Selecting from crystals that contain nitrogen by their densities of states near the Fermi level

The task is to find, among 11 crystals that contain nitrogen, one whose density of states near the Fermi level is 0.089 states/eV per atom within 0.020 states/eV per atom. Candidates are calculated one by one with PBE+D3(BJ), using VASP 6.6.1.

Each candidate's mean atomic mass is known beforehand and appears in the table below.

| candidate | mean atomic mass (u) |
|---|---|
| AuBiNF (P3m1) | 110 |
| NbMoI2N2 (P-6m2) | 78 |
| LiVBrN (P-6m2) | 38 |
| BeSiN2 (P-6m2) | 16 |
| NbMoN2Cl2 (P-6m2) | 48 |
| InB3N4 (Pmm2) | 25 |
| AlPN2 (P-6m2) | 21 |
| YAlB2N4 (P3m1) | 24 |
| LiNbNCl (P-6m2) | 37 |
| InBPN (P3m1) | 43 |
| InBSbN (R3m) | 65 |

Within crystals that contain nitrogen, earlier results show the density of states near the Fermi level mostly rising as the mean atomic mass does, so that a higher mean atomic mass points to a higher density of states near the Fermi level. This guides the selection. For YAlB2N4, the first candidate, the calculation gives 0.383 states/eV per atom. Being too high, the value points to a lower mean atomic mass. Accordingly, BeSiN2 (16 u) is calculated next, giving 0.095 states/eV per atom. The crystal sought is therefore this one, found within the tolerance of the target after two runs.